### Matching a desired substitution energy across point defects in crystals that contain tantalum

To find which of 10 point defects in crystals that contain tantalum reaches a substitution energy of 1.604 eV within 0.100 eV, the candidates are calculated one after another with Quantum ESPRESSO at the rev-vdW-DF2 level.

Earlier calculations provide the distance to the site's neighbours for every candidate, as summarised below.

| candidate | crystal structure | defect | mean distance to neighbours (Å) |
|---|---|---|---|
| TaW3S8 | Pmm2 | Nb-doped, cell of 24 atoms | 2.458 |
| TaWS4 | P-6m2 | As-doped, cell of 24 atoms | 2.626 |
| TaMoTeSe3 | P3m1 | N-doped, cell of 24 atoms | 1.995 |
| HfTaSe4 | P-3m1 | As-doped, cell of 24 atoms | 2.647 |
| TaWTe2Se2 | P3m1 | Sb-doped, cell of 24 atoms | 2.746 |
| TaWSe3S | P3m1 | Bi-doped, cell of 24 atoms | 2.991 |
| TaMoTe2Se2 | P-6m2 | Bi-doped, cell of 24 atoms | 2.911 |
| TaWSe4 | P-6m2 | P-doped, cell of 24 atoms | 2.440 |
| TaTeSe | P-6m2 | Bi-doped, cell of 24 atoms | 3.068 |
| TaMoS4 | P-6m2 | Te-doped, cell of 24 atoms | 2.795 |

Earlier results for point defects in crystals that contain tantalum show that those with a larger distance to the site's neighbours mostly have a higher substitution energy, and this trend guided the choice of candidates.

The search starts with Bi-doped TaWSe3S, for which the calculation gives 2.774 eV. The value lies above the target, which points to a candidate whose distance to the site's neighbours is smaller. For As-doped HfTaSe4, with 2.647 Å, the result is 1.693 eV. The crystal thus satisfies the requirement, and the search concluded after two runs.